## The pressure at which TaNb4N5 (R-3m) reaches a target lattice parameter a

The aim is to find the pressure at which the lattice parameter a of TaNb4N5 (R-3m) reaches 3.0908 Å, to within 0.0020 Å. The lattice parameter a is calculated with PBEsol in VASP. Calculations are available only at the following settings: 0, 4, 8, 12 and 16 GPa.

The first run, at 0 GPa, gives 3.0978 Å. The next run uses 4 GPa and gives 3.0862 Å. This choice follows from the value so far being too high, since pressure usually shortens the lattice parameters. Between the adjacent settings 0 GPa and 4 GPa the result passes through the target of 3.0908 Å, but neither value is within the tolerance, so no setting is found. Of the two, 4 GPa comes closest, at 3.0862 Å. By linear interpolation the target corresponds to approximately 2.4 GPa.